**Share of Ti replaced by Sn and the density of TiSiO4 (P2): locating a target value**

We want the density of TiSiO4 (P2) to be 2.94 g/cm³, within 0.08 g/cm³. The question is which share of Ti replaced by Sn gives this. Calculations with PBEsol in the unnamed code answer it. Only the following settings can be computed: 0, 33.3, 66.7 and 100 %.

At 66.7 %, the first calculation gives 3.43 g/cm³.
We are too high, but one run cannot show the way. The next run is at 0 %. It gives 2.43 g/cm³.
Draw a straight line through the last two results. It meets the target near 34 %. We run at 33.3 %, the closest setting. The result is 2.93 g/cm³.
This meets the target of 2.94 g/cm³ within the tolerance. The search took three runs.